We search for the biaxial strain in the (100) plane that brings the strain normal to the plane of Ti2NiIrSi2 (Pmn2_1) to -1.497 %, allowing 0.300 %, using PBEsol in VASP. We can run the calculation at -3, -1.5, +1.5 and +3 %, but not at any other setting.

The search begins at -1.5 %, which gives 1.552 %.

So far the result is too high. It is known that a crystal that is stretched in a plane usually gets thinner across it. This points to +1.5 % as the next setting, which yields -1.591 %.

That meets the target of -1.497 % within the tolerance. The search ends after two runs.

An interpolation between the runs puts the exact value of -1.497 % at about +1.41 %.